# Thickness of a film with (100) faces required for a given ionisation energy of TiO2 (P4_2/mnm)

This search looks for the thickness of a film with (100) faces that gives TiO2 (P4_2/mnm) an ionisation energy of 8.08 eV, allowing 0.02 eV. All runs are done in VASP 6.6.1 with LDA. Structural relaxation was done in advance, with PBE. The settings at which a run can be performed are 4.6, 7, 9.3 and 11.6 Å, and no intermediate values are available.

At 11.6 Å, the first calculation yields 7.94 eV. The first run used the outermost setting and gave a value that is too low. Only settings on one side remain, so the next run uses 9.3 Å. It gives 8.00 eV. The last step moved the value in the right direction but not far enough. The next run goes further, to 7 Å, and gives 8.08 eV. The result matches 8.08 eV within the tolerance. The search ends here.